We search for the biaxial strain in the (001) plane at which the strain normal to the plane of SiSn (C2/c) reaches 1.115 % within 0.100 %, using MACE-MPA-0 calculations in MACE. The available settings are limited to -1, -0.5, +0.5 and +1 %.

The first run, at -0.5 %, gives 0.563 %.

We know that a crystal that is stretched in a plane usually gets thinner across it. As the present value is too low, the search continues with -1 % and obtains 1.139 %. The result meets the target of 1.115 % within the tolerance, so the search stops after two runs.